There are 11 crystals of space group P6_3/mmc that contain oxygen to choose from, and the target is a band gap of 6.257 eV, within 0.100 eV. Each candidate gets its own AM05 calculation in SIESTA 5.4.2. Structural relaxation was done beforehand, with PBEsol. Known values of mean atomic mass for all candidates are collected below.

```
candidate   mean atomic mass (u)
BaMnO3                      48.1
K3Mo2ClO7                   35.1
YAlO3                       32.8
LuYO3                       62.4
Ba2Mn2Sb2O                  92.0
ScGaO3                      32.5
SiO2                        20.0
AlInO3                      38.0
ScAuO2                      68.5
BaCoO3                      48.9
BaCuO3                      49.8
```

Previous results offer a hint for crystals of space group P6_3/mmc that contain oxygen: where the mean atomic mass is higher, the band gap is mostly smaller.

The first candidate is Ba2Mn2Sb2O, and its band gap comes out as 0.000 eV. To bring the value up, a crystal with a lower mean atomic mass is chosen: ScGaO3, at 32.5 u. It gives 2.815 eV. Below the target, then. Next in line is SiO2, chosen for its lower mean atomic mass of 20.0 u, and it gives 6.262 eV. This crystal fits, and the search ends here.